**Setting the pressure to get the target maximum zone-centre phonon frequency without LO shift for AlSb (R-3m)**

The question was what pressure brings the maximum zone-centre phonon frequency without LO shift of AlSb (R-3m) to 205 cm⁻¹, give or take 3 cm⁻¹. I searched for the answer with r2SCAN in the unnamed plane-wave code. The settings available to me are 0, 2, 4 and 8 GPa, and nothing in between.

My first run, at 8 GPa, gave 234 cm⁻¹. The value from my first run was too high, and that run had used the last setting available in that direction. That left one side only, so I tried 2 GPa and got 190 cm⁻¹. The last two runs, joined by a straight line, point to about 4.0 GPa. I went with 4 GPa, the closest I could do, which gave 206 cm⁻¹. That falls within the tolerance, so I did not need further runs. It took three runs in all.